# Which of the crystals of space group P4/mmm has the wanted transverse speed of sound

We look for a transverse speed of sound of 3.07 km/s, within 0.08 km/s, among 10 crystals of space group P4/mmm. Each candidate gets its own SevenNet-0 calculation in SevenNet. For each candidate, the mean nearest-neighbour distance is known from earlier calculations. The table shows these values.

| candidate | mean nearest-neighbour distance (Å) |
|---|---|
| TaNbC2 | 2.25 |
| Sr2NbAlO6 | 2.10 |
| TaCo2Ru | 2.62 |
| TiCrN2 | 2.10 |
| Y3InP2N2 | 2.65 |
| Sc3InN4 | 2.26 |
| CoSiGe | 2.37 |
| Ba2TiTaO6 | 2.19 |
| ZrTiPb2O6 | 2.17 |
| ZrHfN2 | 2.29 |

For crystals of space group P4/mmm, mean nearest-neighbour distance and transverse speed of sound mostly move in opposite directions in earlier results. A larger mean nearest-neighbour distance thus points to a lower transverse speed of sound. This rule is limited to crystals of space group P4/mmm.

First comes TiCrN2. The calculated transverse speed of sound is 3.94 km/s. Too high. Next comes ZrHfN2, whose mean nearest-neighbour distance is larger at 2.29 Å. Its result is 3.09 km/s. Its result meets the target of 3.07 km/s. This crystal is the answer.